## GeSb2S4 (R3m): biaxial strain in the (0001) plane for a specified density

At which biaxial strain in the (0001) plane does GeSb2S4 (R3m) have a density of 4.60 g/cm³, within 0.01 g/cm³? This is determined with rev-vdW-DF2 calculations in VASP 6.6.1. Runs are possible only at -1.6, -0.8, 0, +0.8 and +1.6 %.

Run 1 is at 0 %: 4.54 g/cm³.

The value is too low. Since stretching a crystal usually lowers its density, the next run uses -1.6 %, which gives 4.60 g/cm³.

The target is met within the tolerance, which ends the search.